Maximum atomic spin moment search among crystals of space group P3m1

Candidates: 10 crystals of space group P3m1. Target maximum atomic spin moment 2.331 μB ± 0.040 μB. One calculation per candidate, PBE, CP2K. Geometry from a prior relaxation with rev-vdW-DF2. From earlier calculations, density of states near the Fermi level is already available for each candidate:

\begin{tabular}{lr}
\hline
candidate & DOS within 0.2 eV of the Fermi level (states/eV per atom) \\
\hline
Ti2VSe4S2 & 0.34 \\
ReSnSe4 & 0.49 \\
TiVSnSe6 & 0.38 \\
VSbS3 & 0.24 \\
ZrVSnSe6 & 0.37 \\
ReSnS4 & 0.41 \\
VPtSnSe6 & 0.36 \\
PdReSe2S2 & 0.95 \\
VSnTe3Se & 0.42 \\
HfVSnSe6 & 0.34 \\
\hline
\end{tabular}

Guide for the search: in earlier results for crystals of space group P3m1, maximum atomic spin moment mostly falls as density of states near the Fermi level rises, a higher density of states near the Fermi level going with a smaller maximum atomic spin moment. Began with ReSnSe4, which gives 1.036 μB. To bring the result up, Ti2VSe4S2 is calculated next, with a lower density of states near the Fermi level of 0.34 states/eV per atom. It gives 1.384 μB. This is too low, so the next candidate has a lower density of states near the Fermi level: VSbS3, with 0.24 states/eV per atom. It gives 2.313 μB. That meets the target of 2.331 μB, so this crystal is the one looked for. Stopped after three runs.